I wanted to find out which of 13 crystals of three elements had a Debye temperature of 76.3 K, within 10.0 K. The candidates were calculated one at a time with WC in Quantum ESPRESSO 7.5. For each candidate, the volume per atom was known from earlier calculations. The values were as follows.

| candidate | volume per atom (Å³) |
|---|---|
| Hg3PbTe4 (P-43m) | 37.8 |
| KCdF3 (cubic perovskite) | 17.0 |
| ZrFe2Sn (Heusler) | 14.6 |
| TaFeSb (half-Heusler) | 17.1 |
| SrZrO3 (cubic perovskite) | 14.1 |
| KMgF3 (cubic perovskite) | 12.7 |
| LaRh3B (Pm-3m) | 15.2 |
| KZnF3 (cubic perovskite) | 13.3 |
| RbAlO2 (Fd-3m) | 16.3 |
| CsAlO2 (Fd-3m) | 16.8 |
| TiGeO3 (cubic perovskite) | 11.4 |
| HfRh3B (Pm-3m) | 13.7 |
| VFeSb (half-Heusler) | 15.7 |

Among crystals of three elements, a larger volume per atom had mostly come with a lower Debye temperature in earlier results, so this trend was followed when picking candidates.

I started with LaRh3B, which gave 360.1 K. The value was too high. The next candidate therefore had a larger volume per atom: Hg3PbTe4, with 37.8 Å³, which gave 71.9 K. This matched the target of 76.3 K, and the search was stopped.